Here we're looking for the pressure that gives Ti3SnPb2O9 (P4/mmm) a lattice parameter a of 3.902 Å, within 0.002 Å. The calculations are done with PBEsol in VASP. We can only run it at 0, 2, 4 and 6 GPa, so those are the settings to pick from.

The first run, at 0 GPa, gives 3.915 Å.
The value so far is too high, and we know that pressure usually shortens the lattice parameters. That points us to 4 GPa, which gives 3.889 Å.
A straight line through the last two runs hits the target at about 2.0 GPa. The nearest setting we can use is 2 GPa, which gives 3.902 Å.
This result meets the target within the tolerance, and with three runs made, we're finished.